The task is to find the share of Ni replaced by Pd at which the lattice parameter a of Ni4Si3Ge (Pm) reaches 5.3218 Å, within 0.0200 Å. This is determined by calculations with PET-OMat-S in UPET. Only the settings 0, 25, 50, 75 and 100 % can be run.

Run 1 at 50 % gives 5.5448 Å. The value is too high, and the direction of change is not yet known, so a second run is made at 75 %, giving 5.6399 Å. Since the step increased the deviation, the setting is moved to the other side, to 25 %, giving 5.4511 Å. Continuing in the same direction, a run at 0 % gives 5.3227 Å. The deviation from the target is within the tolerance, which ends the search.

The following table lists all runs in chronological order.

| share replaced (%) | a (Å) |
|---|---|
| 50 | 5.5448 |
| 75 | 5.6399 |
| 25 | 5.4511 |
| 0 | 5.3227 |